The question here is which pressure brings the minimum direct gap of Ge2SeS (Pmn2_1) to 1.82 eV, within 0.02 eV. We answer it with GLLB-SC calculations in GPAW. For the geometry, an earlier relaxation with rVV10 was used. The choice is limited to the settings that can actually be calculated, namely 0, 1.5, 3 and 4.5 GPa.

We start at 0 GPa and get 1.98 eV.
The opening run sat at one end of the range of settings, and its value was too high. With only one direction left to explore, we move to 3 GPa, which produces 1.68 eV.
On a straight line through the last two points, the target sits at about 1.6 GPa. The closest setting available is 1.5 GPa, with a result of 1.81 eV.
So 1.5 GPa is the answer, giving 1.81 eV against a target of 1.82 eV. It took three runs in all.